**PtSnS4 (single layer): finding the biaxial strain in its plane that gives a target ionisation energy**

At which biaxial strain in its plane does the ionisation energy of PtSnS4 (single layer) come to 6.209 eV, within 0.009 eV? This is determined here by calculations with PBE, carried out in GPAW 26.7.0. Runs can be performed at -1, 0, +1 and +2 %, and at no settings in between.

A first calculation at +2 % returns 6.262 eV. The opening run sat at one end of the available settings, and the value it produced was too high. The remaining candidates all lie on one side, so +1 % comes next. Its result is 6.205 eV. The value is close enough to the target, and the search ends after two runs.